### Biaxial strain in the (001) plane needed for a chosen strain normal to the plane in La2YAl3O9 (Cmmm)

I look for the biaxial strain in the (001) plane that gives La2YAl3O9 (Cmmm) a strain normal to the plane of 0.595 %, within 0.100 %. Method: PBE, run in Quantum ESPRESSO. Only -1.6, -0.8, +0.8 and +1.6 % can be computed, so I stay with those.

The first run, at +1.6 %, gives -1.118 %. The value so far is too low. Since a crystal that is stretched in a plane usually gets thinner across it, I moved to -0.8 %, which gave 0.596 %. This result is within the tolerance, so no further runs are needed.